## The mean nearest-neighbour distance of SnO2 (rutile) as a function of biaxial strain in the (001) plane

The aim here is to find the biaxial strain in the (001) plane at which the mean nearest-neighbour distance of SnO2 (rutile) reaches 2.024 Å, within 0.002 Å. The calculations use rigid-ion Morse in LAMMPS. Calculations were possible only at -0.75, 0, +0.75 and +1.5 %.

The first run, at 0 %, gives 2.039 Å. The value so far is too high. Since stretching a crystal usually moves its atoms apart, the next setting should lie on the side that corrects this, so we try -0.75 %, which gives 2.024 Å. With this result inside the tolerance, we can stop the search.